The question is which of 8 crystals that contain aluminium has an elastic constant C44 of 31.4 GPa, within 1.0 GPa. The elastic constant C44 is calculated for one candidate at a time with SevenNet-l3i5 in SevenNet. The volume per atom of each candidate, known from earlier calculations, is listed in the table below.

| candidate | structure | volume per atom (Å³) |
|---|---|---|
| GaAlAs2 | P-4m2 | 23.80 |
| LaLuAl2O6 | Fm-3m | 10.53 |
| Al2Ga4As3N3 | P3m1 | 16.89 |
| AlGa3In2Sb6 | P3m1 | 32.22 |
| LaAlSe3 | cubic perovskite | 23.99 |
| Al5Co | I4/mcm | 15.56 |
| AlGaCoPd | P4mm | 13.40 |
| NbAl5CuW | P4/mmm | 15.11 |

For crystals that contain aluminium, earlier results indicate that the elastic constant C44 is mostly lower when the volume per atom is larger. This trend was applied when selecting candidates.

1. First, GaAlAs2 is tried, giving 38.0 GPa.
2. Too high a value is found, so the search moves to a larger volume per atom. For LaAlSe3, with 23.99 Å³, 31.8 GPa is obtained.

The target of 31.4 GPa is met within the tolerance, so this crystal is the one that was looked for.